To answer at which thickness of a film with (100) faces the electron affinity of HfO2 (P4_2/nmc) reaches 1.59 eV within 0.02 eV, runs with r2SCAN in GPAW are carried out. Within this work, runs are possible at 3.5, 5.3, 7.1 and 8.8 Å and at no other settings.

Starting at 7.1 Å, the calculation gives 1.85 eV.

The value is too high. Which way to move is not yet known from one run, so 5.3 Å is tried next and gives 1.86 eV.

With the last step in the wrong direction, 8.8 Å on the other side comes next, giving 1.60 eV.

With this value inside the tolerance, the search is complete after three runs.

The complete set of runs, arranged in the order in which they were made, is given in the table that follows.

```
thickness (Å)  electron affinity (eV)
7.1                              1.85
5.3                              1.86
8.8                              1.60
```